**Matching a target band gap within crystals that contain germanium**

This search goes through 15 crystals that contain germanium to find one with a band gap of 0.57 eV, within 0.10 eV. The band gap is calculated for one candidate at a time, using rSCAN in VASP.

From previous calculations, we already know the formation energy of every candidate. They are listed below.

| candidate | structure | formation energy (eV/atom) |
|---|---|---|
| Mg2SiGeO6 | C2/m | −2.57 |
| SiGe2Sn | P-4m2 | 0.08 |
| Nb2GeC | P6_3/mmc | −0.60 |
| SiGe2Pb | P-4m2 | 0.22 |
| Si2GeSnO8 | Pmmm | −2.24 |
| GeSe | CsCl type | 0.29 |
| Si2Ge | I4_1/amd | 0.02 |
| SiGe5Sn4 | R3m | 0.11 |
| GeSnSeS3 | P1 | −0.40 |
| V3GeSnC3 | Pmm2 | 0.40 |
| Ge5SnPb4 | I-4 | 0.21 |
| SiGe | R-3m | 0.02 |
| Si3Ge5Sn2 | I-4m2 | 0.08 |
| V2GeC | P6_3/mmc | −0.57 |
| TiPtGe | half-Heusler | −0.96 |

The choice is guided by a trend seen in earlier results for crystals that contain germanium: the ones with a higher formation energy mostly have a smaller band gap.

Our first calculation is for SiGe5Sn4. The result is 0.00 eV.

Since that falls short, we go for a lower formation energy. GeSnSeS3, with a formation energy of −0.40 eV/atom, gives 2.31 eV.

That is too high. The next candidate, SiGe2Sn, has a higher formation energy (0.08 eV/atom) and gives 0.25 eV.

That is too low, so we pick a crystal with a lower formation energy next: Si2Ge, whose formation energy is 0.02 eV/atom. It gives 0.64 eV.

Si2Ge meets the target with 0.64 eV, close enough to 0.57 eV. That took four runs.